Goal: a formation energy of -0.9708 eV/atom (within 0.0030 eV/atom) for Na5InS4 (P2_1/m), to be reached by adjusting the share of S replaced by Se. All runs used PBEsol in GPAW 26.7.0. The runs were limited to 0, 37.5, 50, 87.5 and 100 %. No other settings were possible.

Run 1 was made at 50 % and gave -1.0024 eV/atom. Since the value was too low and one run gave no direction, the next run was placed at 87.5 %. Result: -0.9796 eV/atom.

The change went toward the target but did not reach it. A run further on, at 100 %, gave -0.9710 eV/atom. This result was close enough to the target of -0.9708 eV/atom, within the tolerance, and the search was finished.